We sought to identify which of 13 crystals that contain magnesium has a minimum direct gap of 3.8 eV, to within 0.1 eV, by calculating the minimum direct gap of one candidate at a time with PBE+U in VASP. The structures were not relaxed in this step but had already been optimised with PBEsol. The candidates and their known mean atomic masses are listed in the table below.

```
candidate   structure  mean atomic mass (u)
MgCu2SnTe4        I-4                    98
MgS            P6_3mc                    28
CaMgSc4Se8      F-43m                    63
Mg3Zn2O5         C2/m                    28
MgSc4ZnSe8      F-43m                    64
MgZn3O4         I-42m                    36
Mg2ZnO3         P-3m1                    27
Rb2MgZnF6      P4/mmm                    37
MgAgHBr2         P2/m                    59
NaMgHBr2         Pmmm                    42
Mg2HfTiO6      P4/mmm                    37
MgRh2O4        spinel                    42
MgZn2O3          Imm2                    34
```

The selection relied on a trend seen in earlier results for crystals that contain magnesium, in which a higher mean atomic mass usually accompanies a smaller minimum direct gap. We began with MgZn3O4, for which the minimum direct gap was calculated to be 1.9 eV. Since the value was too low, Mg2ZnO3 was calculated next, its mean atomic mass of 27 u being lower. The result was 3.7 eV. This crystal thus satisfies the target of 3.8 eV and concludes the search.